Finding the strain along [0001] under uniaxial stress that gives Al3GaS6 (R3) a chosen volume per atom

Which strain along [0001] under uniaxial stress gives Al3GaS6 (R3) a volume per atom of 17.99 Å³, within 0.01 Å³? This is found by calculation, with PBE in the unnamed code. The choice is restricted to 0, +0.75, +1.5 and +2.25 %.

First run at 0 %: the result is 17.83 Å³. The value so far is too low. Since stretching a crystal usually gives it more volume, the next setting is +0.75 %, on the side this points to. It gives 17.91 Å³. Drawing a straight line through the last two results puts the target near +1.50 %. At +1.5 %, the nearest available, the value is 17.99 Å³. The result is within the tolerance. The search is complete after three runs.